The question addressed is which of 11 crystals that contain tin reaches an effective electron mass of 0.706 mₑ, within 0.020 mₑ. The effective electron mass is obtained candidate by candidate from PBE calculations in the unnamed plane-wave code.

For each candidate, the band gap is available from earlier calculations. The values are as follows.

```
candidate,structure,band gap (eV)
Sn4Se7S,R3m,0.4
Mg2ZrSnS6,R3,0.9
ZnSnO2,Imma,1.6
Hg4GeSnSe8,C2,0.3
CaZr2SnO6,P4/mmm,2.6
CaSnB2O6,R-3,3.7
Hf3GeSn2N8,Pm,1.1
SiSn3C4,Amm2,0.9
Ge2SnN4,R3m,0.7
Si3Ge2SnN8,Pm,2.4
Sr2ZrSnO6,P4/mmm,2.4
```

For crystals that contain tin, earlier results indicate that the effective electron mass is mostly larger where the band gap is larger. This trend is used to choose the next candidate.

For ZnSnO2, the first candidate, the effective electron mass comes out as 0.312 mₑ. The value is below the target. A larger band gap is therefore sought, and CaSnB2O6 (3.7 eV) is calculated next, giving 0.706 mₑ. This result matches the target within the tolerance, so the crystal is the one being looked for. The search required two runs.